# Control of the mean nearest-neighbour distance of WMo6C7 (P-6m2) through the pressure

Calculations with SIESTA 5.4.2 at the PBE level were used to find the pressure for which the mean nearest-neighbour distance of WMo6C7 (P-6m2) lies within 0.0006 Å of 2.1925 Å. Only a fixed set of settings could be run, namely 0, 2, 4 and 6 GPa.

My first calculation was made at 0 GPa and gave 2.2002 Å.

It is known that pressure usually brings the atoms closer together. Because the current value was too high, this pointed to 4 GPa as the next setting, and the run there gave 2.1923 Å.

The result meets the target of 2.1925 Å within the tolerance, which ended the search after two runs.